Among 16 crystals that contain caesium, we look for a density of 4.748 g/cm³, within 0.070 g/cm³, by computing one candidate at a time with PBEsol in VASP 6.6.1. All candidates come with a known mean atomic mass, given in the following table.

\begin{tabular}{lrr}
\hline
candidate & structure & mean atomic mass (u) \\
\hline
CsH & NiAs type & 66.96 \\
CsCl & CsCl type & 84.18 \\
CsK2AlF6 & Fm-3m & 35.21 \\
Cs3SbF6 & I4mm & 63.45 \\
CsAsH4 & P4/mmm & 35.31 \\
Cs2SnI6 & Fm-3m & 127.33 \\
Cs2LiSbCl6 & Fm-3m & 60.72 \\
CsH & rock salt & 66.96 \\
CsPbBr3 & cubic perovskite & 115.96 \\
Cs2InAgBr6 & Fm-3m & 96.79 \\
CsSnI3 & cubic perovskite & 126.46 \\
CsI & rock salt & 129.91 \\
Cs2RbAlBr6 & Fm-3m & 85.77 \\
CsN & wurtzite & 73.46 \\
CsK3 & Fm-3m & 62.55 \\
CsPbP & P1 & 123.69 \\
\hline
\end{tabular}

In earlier results for crystals that contain caesium, crystals with a higher mean atomic mass mostly show a higher density. The search relies on this trend. The search begins with Cs3SbF6, which yields 4.332 g/cm³. Since the result is too low, the next candidate has a higher mean atomic mass. CsN (73.46 u) gives 3.971 g/cm³. With CsN, the value moves the wrong way, which shows that factors besides the mean atomic mass matter. We proceed with further candidates. To bring the value up, we move to Cs2RbAlBr6, which has a higher mean atomic mass (85.77 u). Its result is 3.899 g/cm³. Cs2RbAlBr6 departs from the expected trend and moves the value away from the target. Other factors than the mean atomic mass play a role, and the search continues. A higher mean atomic mass should raise the result, so we calculate CsPbBr3, with 115.96 u, and find 4.732 g/cm³. The value matches the target of 4.748 g/cm³ within the tolerance, so this crystal ends the search after four runs.